This section searches 12 crystals with the zinc-blende structure for a minimum direct gap of 7.6 eV ± 0.3 eV. Calculations use B3PW91 in PySCF, one candidate at a time. Before the property calculations, each structure was relaxed with PBEsol.

Known values of mean atomic mass for all candidates:

```
candidate,mean atomic mass (u)
CdSe,96
BN,12
GaSb,96
CdS,72
AlP,29
BAs,43
HgS,116
CdTe,120
ZnTe,96
InSb,118
ZnS,49
GaAs,72
```

In earlier results for crystals with the zinc-blende structure, mean atomic mass and minimum direct gap mostly move in opposite directions: a higher mean atomic mass means a smaller minimum direct gap. This informs which candidate is tried.

First calculated: GaSb, with a minimum direct gap of 1.0 eV. Since the value is below the target, AlP is chosen for its lower mean atomic mass (29 u). Result: 4.6 eV. Below target. A candidate with a lower mean atomic mass is taken: BN, mean atomic mass = 12 u, giving 10.8 eV. The search ended without a match. Based on the results so far and the rule that guided the search, the wanted crystal should have a mean atomic mass between 12 u and 29 u. None of the untried candidates lies in that range. The closest result was that of AlP, at 4.6 eV.